The lattice parameter c of crystals of space group R3 that contain fluorine: a targeted screening

This search looks among 9 crystals of space group R3 that contain fluorine for one whose lattice parameter c is 13.472 Å within 0.100 Å, calculating candidates one by one with SevenNet-0 in SevenNet. The following table collects the mean atomic mass, which is known in advance for all candidates.

```
candidate       mean atomic mass (u)
CsInPb2F6                      77.61
Ba3Mg2CdB3O9F3                 38.40
NaH6SeO6F                      14.87
CsTlPb2F6                      86.57
CsNaPb2F6                      68.43
Ba3Mg2HgB3O9F3                 42.60
NaH6SO6F                       11.74
Ba3Mg2ZnB3O9F3                 36.16
Ba3CaMg2B3O9F3                 34.96
```

For crystals of space group R3 that contain fluorine, earlier results indicate that the lattice parameter c is mostly larger where the mean atomic mass is higher, and the search made use of this.

The first candidate is Ba3CaMg2B3O9F3, whose lattice parameter c comes out as 12.703 Å.

This is too low, so a crystal with a higher mean atomic mass comes next: Ba3Mg2HgB3O9F3, whose mean atomic mass is 42.60 u. It gives 13.123 Å.

The result is below the target, so CsNaPb2F6, with a higher mean atomic mass of 68.43 u, is calculated next and gives 16.901 Å.

The guiding rule, applied to the results gathered so far, narrows the mean atomic mass of the wanted crystal to the range from 42.60 u to 68.43 u. None of the candidates left to try falls within it, so the screening stops short of its aim, the nearest value being the 13.123 Å found for Ba3Mg2HgB3O9F3.